This search targets a volume per atom of 11.05 Å³, within 0.01 Å³, for ZrVC2 (C2/m), varying the strain along [100] under uniaxial stress. All runs use PET-OMat-S in UPET. Runs can be performed at -1.6, -0.8, 0, +0.8 and +1.6 %, and at no other setting.

Run 1 is made at 0 % and gives 11.01 Å³. It is known that stretching a crystal usually gives it more volume. As the value was too low, the search moved to +1.6 %, and the result was 11.08 Å³.

The linear estimate from the last two runs is about +0.91 %. The run is made at +0.8 %, the nearest available setting, and gives 11.04 Å³. The deviation from the target is within the tolerance. The search therefore ends.